This section searches 10 crystals that contain strontium for one with a bulk modulus of 24.8 GPa within 0.8 GPa. Each candidate's bulk modulus is calculated in turn with PET-OMAD-S, using UPET 0.3.1.

Earlier calculations give the following values of volume per atom for the candidates.

| candidate | structure | volume per atom (Å³) |
|---|---|---|
| SrAl4 | I4/mmm | 21.7 |
| Sr2Sn | Pnma | 36.5 |
| BaSrAl8 | P4/mmm | 22.3 |
| Ba2SrAl3Si3H3 | R3 | 19.7 |
| SrSi2 | P4_132 | 22.8 |
| Sr4Te3Se | Pm-3m | 34.5 |
| SrSi2Sn2 | P-3m1 | 25.6 |
| Sr6BiPN2 | Fm-3m | 26.3 |
| SrCa3Br2N2 | Pm | 20.8 |
| SrCaZnWO6 | Pc | 12.0 |

Earlier results for crystals that contain strontium show that those with a larger volume per atom mostly have a lower bulk modulus, and this guides the choice of candidates.

The first candidate is SrSi2, whose bulk modulus comes out at 58.2 GPa. Since the result is above the target, Sr6BiPN2 is chosen next for its larger volume per atom of 26.3 Å³. Its result is 43.5 GPa. The result lies above the target. The next choice, Sr4Te3Se, has a larger volume per atom of 34.5 Å³ and gives 38.8 GPa. With the value above the target, a candidate with a larger volume per atom is needed, and Sr2Sn (36.5 Å³) gives 24.6 GPa. This meets the target of 24.8 GPa to within tolerance, and the search among the crystals ends.